Using SIESTA with PBE+D3(BJ), the band gap was computed candidate by candidate to find which of 8 crystals that contain gallium comes to 3.98 eV within 0.10 eV. For every crystal, the structure entering these calculations had first been relaxed with r2SCAN. The table that follows gives the mean atomic mass of each candidate, known in advance.

| candidate | structure | mean atomic mass (u) |
|---|---|---|
| MgZnAl2Ga2O8 | Imm2 | 29.4 |
| Ga6Sb2AsP3 | C2 | 69.1 |
| Al4GaSb5 | Imm2 | 78.6 |
| MgAlGaO4 | Imma | 26.4 |
| Ga3InN4 | P6_3mc | 47.5 |
| GaAlAs2 | R3m | 61.6 |
| ZnAlGaO4 | Imma | 32.3 |
| AgGaS2 | I-42d | 60.4 |

In earlier results for crystals that contain gallium, a higher mean atomic mass usually came with a smaller band gap. Candidates were selected with this in mind. The first candidate is Ga3InN4, with a calculated band gap of 1.24 eV. Since the value is below the target, the next choice is MgAlGaO4, whose mean atomic mass is lower at 26.4 u. The result is 4.04 eV. Hence this crystal is the one being looked for, and no further candidates need to be examined.